Choosing among crystals that contain silicon by their minimum direct gaps

Which of 11 crystals that contain silicon has a minimum direct gap of 3.09 eV, within 0.10 eV? The minimum direct gap is calculated with vdW-DF-cx in VASP, one candidate at a time. All crystal structures had first been relaxed with PBEsol, and the calculations start from these. The following table gives the known mean atomic mass for each candidate.

```
candidate          mean atomic mass (u)
SiGeO4 (P2_1/c)                   27.45
ZnSiN2 (R3m)                      30.37
SnSiO4 (P-42_1m)                  35.13
Zr2SiPbO8 (I-4m2)                 45.48
Si2GeO6 (C222)                    24.98
Cd4SiS6 (Cc)                      60.92
ZrHf2SiO8 (I-4m2)                 50.36
SiO2 (rutile)                     20.03
SiGe3Sn2N8 (Cm)                   42.53
Si3GeO8 (C2)                      23.74
SiC (P6_3mc)                      20.05
```

Earlier results for crystals that contain silicon show that those with a higher mean atomic mass mostly have a smaller minimum direct gap. This guides the choice.

The first candidate is SiGe3Sn2N8, with a minimum direct gap of 1.16 eV. This is too low, so the next candidate should have a lower mean atomic mass: SiGeO4, with 27.45 u. It gives 3.10 eV. Its value matches the target of 3.09 eV within the tolerance, and the search stops after two runs.